The question is which strain along [001] under uniaxial stress brings the transverse strain of Si2Ge3Sn (Imm2) to 0.29 %, with a tolerance of 0.03 %. It is answered with optB88-vdW calculations in VASP. Only the following settings can be computed: -1, -0.5, +0.5 and +1 %.

Starting at −0.5 %, the result is 0.14 %. The next run uses −1 % and gives 0.28 %. It was chosen because the value so far is too low and a crystal that is stretched in one direction usually shrinks across it. This is within the tolerance, and the search ends here.